This search looks among 12 crystals of space group P2/m for a formation energy of -2.2584 eV/atom, within 0.1000 eV/atom, calculating one candidate at a time with MACE-MPA-0 in MACE 0.3.16. The table below lists the mean nearest-neighbour distance of each candidate, taken from earlier calculations.

| candidate | mean nearest-neighbour distance (Å) |
|---|---|
| HfGeSn2O8 | 2.0141 |
| ZnFe6Si | 2.4651 |
| ZrHfTi2N4 | 2.1650 |
| ZrHf3O8 | 2.1007 |
| Al5Cd | 2.8549 |
| Zn2GaAgO4 | 2.0323 |
| Zr2Ti2Al3Ga | 2.9030 |
| Zr3TiO8 | 2.0609 |
| Co2RhRu | 2.4088 |
| Zn4Te2SeS | 2.6889 |
| GaCdS2Cl | 2.4951 |
| Zr2HfGeO8 | 2.1029 |

The choice is guided by earlier results for crystals of space group P2/m: those with a larger mean nearest-neighbour distance mostly have a higher formation energy.

The first candidate is ZnFe6Si, with a formation energy of -0.0073 eV/atom. HfGeSn2O8 follows, as its mean nearest-neighbour distance of 2.0141 Å is smaller and the last result was too high. The result is -2.2442 eV/atom. This is within the tolerance of the target, so this crystal is the one sought.